For Al8TeSe3O8 (C2/m), the pressure is sought at which the lattice parameter a equals 9.938 Å within a tolerance of 0.009 Å. The calculations use PBEsol in the unnamed plane-wave code. At settings other than 0, 2.5, 5 and 7.5 GPa, no runs could be done.

The calculation at 0 GPa serves as a starting point and gives 10.123 Å. It is known that pressure usually shortens the lattice parameters. With the current value too high, the search therefore moves to 2.5 GPa, where the result is 10.055 Å.

By a linear estimate based on the last two runs, the target lies at about 6.8 GPa. The next run is therefore at 7.5 GPa, with the result 9.934 Å. This lies within the tolerance, and the search ends after three runs.